Which of the crystals of space group Pm-3m that contain oxygen has the wanted lattice parameter a

This exercise looks for a lattice parameter a of 4.403 Å, within 0.050 Å, among 12 crystals of space group Pm-3m that contain oxygen. Candidates are run one after the other with r2SCAN in VASP. For guidance we use the mean atomic mass, which is known for all candidates:

```
candidate  mean atomic mass (u)
Sc3AlO                     35.6
Ca3GaO                     41.2
Cr3GaO                     48.3
SrPb3O4                    96.7
Ba3GeO                    100.1
SiPb3O                    133.1
Sr3SnO                     79.5
Na3ClO                     24.1
Li8Te3O                    37.9
Ba3PbO                    127.0
Ce3HfO8                    60.6
Mg3FeO4                    24.1
```

Within crystals of space group Pm-3m that contain oxygen, earlier results show that the lattice parameter a is mostly larger when the mean atomic mass is higher. Candidates are chosen with this in mind.

The first candidate is Mg3FeO4. Its lattice parameter a comes out as 4.223 Å.

We need a higher value and therefore a higher mean atomic mass. The next candidate, Sc3AlO (35.6 u), yields 4.381 Å.

This crystal is the one that was looked for, and the search ends.